### Screening of crystals of space group R3m that contain antimony for a chosen elastic constant C33

Among 13 crystals of space group R3m that contain antimony, one with an elastic constant C33 of 90 GPa to within 3 GPa was sought. Candidates were calculated one at a time with PET-MAD-S 1.6 in UPET 0.3.1.

Each candidate's mean nearest-neighbour distance has been obtained in earlier calculations. The values are summarised in the following table.

```
candidate    mean nearest-neighbour distance (Å)
Ga7Sb6As                                   2.610
AlB4Sb5                                    2.306
Al5Sb2As2P                                 2.482
Al4Sb2PN                                   2.307
NaSbTeSe                                   2.988
In4Sb2PN                                   2.510
GaIn3Sb4                                   2.769
InAlSb2                                    2.708
Al4GaSbAs4                                 2.474
Ga4Sb2PN                                   2.307
Al3Ga4InSb8                                2.673
Al2In3Sb4P                                 2.671
In2AuSn2Sb                                 2.912
```

Among crystals of space group R3m that contain antimony, a larger mean nearest-neighbour distance has mostly gone with a lower elastic constant C33 in earlier results, and the choice of candidates follows this trend.

The search opens with Al4Sb2PN, whose elastic constant C33 comes out at 164 GPa.

Too high. A crystal with a larger mean nearest-neighbour distance is chosen, InAlSb2 (2.708 Å), and gives 88 GPa.

Hence this crystal is the one being looked for, and no further candidates need to be examined.